### On finding a specified formation energy among crystals of three elements

Calculations with WC in SIESTA are used to find, among 10 crystals of three elements, one with a formation energy of -3.3025 eV/atom within 0.1000 eV/atom. Each calculation treats a single candidate.

Values of the volume per atom are available for every candidate from prior calculations. They are given in the table.

```
candidate         structure  volume per atom (Å³)
TiMoN                  Imma                11.886
NbReB                  Fmmm                12.367
TiWO4                  Pmma                11.335
AlCuSe2              Pmn2_1                22.031
ZrTiO4                P-4m2                10.432
BaPbH6                 R-3m                13.070
GaIn3P4                Pmm2                24.459
Ga6Sb5As                 Cm                28.074
KNbO3      cubic perovskite                12.712
MgGeN2                I-42d                12.057
```

The selection relies on a trend found earlier for crystals of three elements: a larger volume per atom mostly accompanies a higher formation energy.

The search begins with MgGeN2. Its formation energy is -0.7983 eV/atom.

The result exceeds the target. The next candidate is therefore ZrTiO4, whose volume per atom is smaller at 10.432 Å³. Its result is -3.3209 eV/atom.

With this result the search among the crystals is complete, after two runs.